Finding the strain along [001] under uniaxial stress that gives GaInCu2Te4 (I-4) the minimum direct gap we want

Suppose we want the minimum direct gap of GaInCu2Te4 (I-4) to be 0.84 eV, give or take 0.01 eV. What strain along [001] under uniaxial stress is needed? Calculations with mBJ, using VASP, will tell us. Before these calculations, the crystal structures were relaxed with a different method, PBEsol. Runs are possible at -1.5, 0, +1.5 and +3 %, and at no other settings in between or beyond these.

Our first calculation is at 0 %. The result is 0.98 eV. Since the result is too high and one point tells us nothing about the direction, we add a run at +1.5 %. This gives 0.92 eV. Fitting a straight line to the last two runs puts the target at about +3.5 %. Running at the nearest available setting, +3 %, we obtain 0.85 eV. This is near enough to 0.84 eV, so we stop after three runs.